Searching crystals that contain zinc for a target elastic constant C44

The candidates are 9 crystals that contain zinc, and the target is an elastic constant C44 of 20.3 GPa, within 0.4 GPa. Calculations with Stillinger-Weber in LAMMPS 22 Jul 2025 treat them one at a time. Earlier calculations provide the mean nearest-neighbour distance of all candidates, as summarized below.

| candidate | structure | mean nearest-neighbour distance (Å) |
|---|---|---|
| Zn5HgS6 | P3m1 | 2.350 |
| Zn2CdSe3 | P3m1 | 2.476 |
| Zn6Te5Se | P3m1 | 2.590 |
| ZnHg2Te3 | P3m1 | 2.712 |
| Zn2Hg6Te6SeS | R3m | 2.588 |
| ZnHgTeSe | P3m1 | 2.592 |
| Zn3Cd5SeS7 | P3m1 | 2.440 |
| Zn5HgTe6 | P3m1 | 2.650 |
| Zn5HgSe6 | P3m1 | 2.465 |

The choice is guided by earlier results for crystals that contain zinc: in these, a larger mean nearest-neighbour distance mostly comes with a lower elastic constant C44.

1. Zn6Te5Se comes first and gives 22.0 GPa.
2. Since the result exceeds the target, the next choice is Zn5HgTe6, whose mean nearest-neighbour distance of 2.650 Å is larger. It yields 16.6 GPa.
3. The last two results, taken along a straight line, suggest a mean nearest-neighbour distance of roughly 2.609 Å. Among the candidates left, ZnHgTeSe with 2.592 Å is the closest match and gives 20.2 GPa.

This crystal meets the target of 20.3 GPa, so the search ends after three runs.